For Sn (diamond), the aim is a density of 5.505 g/cm³ within 0.004 g/cm³. The biaxial strain in the (001) plane is varied, and each setting is calculated with MACE-MPA-0 in MACE 0.3.16. Only the settings -1, -0.5, 0, +0.5 and +1 % were available for the runs.

The initial setting is +1 %, and it gives 5.467 g/cm³. With the value too low, the choice of the next setting follows from the fact that stretching a crystal usually lowers its density. Accordingly, 0 % is tried next, and it yields 5.506 g/cm³. The search is therefore complete after two runs.